Here's a search for the biaxial strain in its plane at which HfBrN (single layer) has a film height of 5.734 Å (tolerance 0.007 Å). All runs are PBEsol, done in VASP. The calculations can only be done at 0, +1, +2 and +3 %. Any answer has to come from that set.

The first run, at 0 %, gives 5.832 Å.

That first value was too high, and because it came from the setting at the edge of the range, there's just one direction left to try. +2 % came next and gave 5.734 Å. That sits within the tolerance of the target, so no further runs are needed. Total: two runs.